Which of 11 crystals of space group P-6m2 has a formation energy of −1.39 eV/atom within 0.09 eV/atom? The formation energy is calculated with PBE in the unnamed code, one candidate at a time.

Known values of mean atomic mass for the candidates are given below.

| candidate | mean atomic mass (u) |
|---|---|
| Ba2AuPtAs2 | 136 |
| Ag2SnBi | 136 |
| CaTiN2 | 29 |
| NiCu11 | 63 |
| MgSc2PbO6 | 42 |
| Ca2BrCl3 | 44 |
| Ba6BiSbN2 | 118 |
| Ga2InCuO4 | 48 |
| Ca3NbAs2C | 54 |
| KCaCO3F | 23 |
| Na6BiSb | 59 |

For crystals of space group P-6m2, earlier results indicate that the formation energy is mostly higher where the mean atomic mass is higher. This guides the choice.

We start with Ca3NbAs2C, whose formation energy comes out as −0.37 eV/atom.

A lower mean atomic mass should lower the result, so KCaCO3F (23 u) is calculated next, giving −2.46 eV/atom.

A straight line through the last two results puts the target at a mean atomic mass of about 39 u. Of those left, MgSc2PbO6 (42 u) comes nearest and gives −2.35 eV/atom.

This is too low, so a crystal with a higher mean atomic mass follows: Ga2InCuO4 (48 u), which gives −1.35 eV/atom.

It is thus the crystal sought, identified after four runs.